### Setting the minimum direct gap of CuI (P3m1) by varying the number of layers

At what number of layers does the minimum direct gap of CuI (P3m1) reach 2.06 eV, to within 0.02 eV? We answer this with PBE+D3(BJ) calculations in GPAW. Since calculations could be done at 1, 2, 3 and 4 layers only, the question must be answered among these values.

We begin at 3 layers and obtain 1.73 eV.

The value is below the target. With only one point we cannot tell the direction, so we try 4 layers as well, which gives 1.67 eV.

The last step went the wrong way, so the next run is at 2 layers, on the other side. It gives 1.82 eV.

Moving in the same direction again, to 1 layer, gives 2.05 eV.

That is close enough to 2.06 eV, and the search stops after four runs.